Which of 11 crystals that contain tantalum has a band gap of 2.67 eV, within 0.20 eV? I calculate the band gap with RPBE in Quantum ESPRESSO, one candidate at a time. The crystal structures come from an earlier relaxation with PBE. I list the known mean atomic mass for each candidate here.

```
candidate,structure,mean atomic mass (u)
TaAgO3,P4/mbm,67.36
Ta3NbO10,Amm2,56.84
TaNbSe3,P2_1/m,102.15
LaTaO4,Cmc2_1,63.98
TaNbP2,P-6,83.95
NaTaO3,P4/mbm,50.39
TaAsO4,Cmmm,53.31
Ta2Co9W,P-3m1,89.68
ScTaO4,P2_1/c,48.32
ScTaO4,P2/c,48.32
Li2TaNbO6,R3,38.37
```

Earlier results for crystals that contain tantalum show that those with a higher mean atomic mass mostly have a smaller band gap. I use this to choose the next candidate.

The first candidate is ScTaO4 (P2/c), and its band gap comes out as 4.11 eV. Since the value is too high, I move to TaAgO3, whose mean atomic mass is higher at 67.36 u. The result is 1.80 eV. By a straight line through the two latest results, the target should lie at a mean atomic mass near 60.19 u. The remaining crystal closest to this is Ta3NbO10 (56.84 u). Its result is 2.76 eV. That fits 2.67 eV within the tolerance, and the search ends after three runs.